## Matching a required ionisation energy within films with (110) faces

This entry searches 12 films with (110) faces for an ionisation energy of 3.621 eV within 0.100 eV, calculating one candidate at a time by TPSS in VASP. Before these calculations I relaxed the crystal structures with a different method, PBE. From earlier calculations, the candidates have the band gaps shown here.

```
candidate       crystal structure                    film  band gap (eV)
GaSb(110)             zinc blende                   4.4 Å           0.99
V2Cd2O7(110)                 C2/m                   5.5 Å           2.63
InAs(110)             zinc blende                  13.1 Å           0.59
Li2BrCl(110)               P4/mmm                  10.7 Å           5.60
MgSiN2(110)                 I-42d                   4.9 Å           2.09
RbAu(110)               CsCl type                   8.9 Å           1.02
In2Ge2O7(110)                C2/m                  16.0 Å           1.63
SiO2(110)                  C222_1                  13.2 Å           1.79
Li3Sb(110)                  Fm-3m                   9.3 Å           1.07
TiO2(110)                  rutile                  13.1 Å           2.16
Li3As(110)                  Fm-3m                  19.5 Å           1.32
Hf2Sn3O10(110)                  –  7 Å, Hf at the surface           1.88
```

I choose candidates with the help of earlier results for films with (110) faces: in these, the band gap and the ionisation energy mostly rise together, so a larger band gap points to a higher ionisation energy. The first candidate is Li3As(110), and its ionisation energy comes out as 3.956 eV. Too high. I therefore pick RbAu(110), whose band gap is smaller at 1.02 eV, and obtain 3.640 eV. This is the crystal I was looking for.